Using GFN1-xTB in tblite, we searched for the biaxial strain in the (001) plane at which the density of Ag4Br3Cl (Pm-3m) came to 6.075 g/cm³, within 0.008 g/cm³. We were able to run the calculations at -2.4, -1.6, -0.8 and 0 % and at no other settings.

I started at 0 %, which gave 6.019 g/cm³. At this point the value was too low. From physics, stretching a crystal usually lowers its density. Following this, -0.8 % was run next and gave 6.074 g/cm³. With 6.074 g/cm³ at -0.8 %, the target was met after two runs.